## Locating the share of Ga replaced by Al at which LiGaO2 (P4/mmm) attains a required volume per atom

We sought the share of Ga replaced by Al at which the volume per atom of LiGaO2 (P4/mmm) reaches 7.481 Å³, within 0.040 Å³, using PBEsol calculations in Quantum ESPRESSO. Runs are available at 0, 33.3, 66.7 and 100 % and at no other settings.

A calculation at 33.3 % gives a value of 8.038 Å³. The value exceeds the target. To establish the direction of change, we ran a second calculation at 66.7 %, which yields 7.758 Å³. From the last two runs, a linear estimate puts the target at approximately 100 %. At 100 %, the closest available setting, the value is 7.472 Å³. This lies within the tolerance, and the search ends here.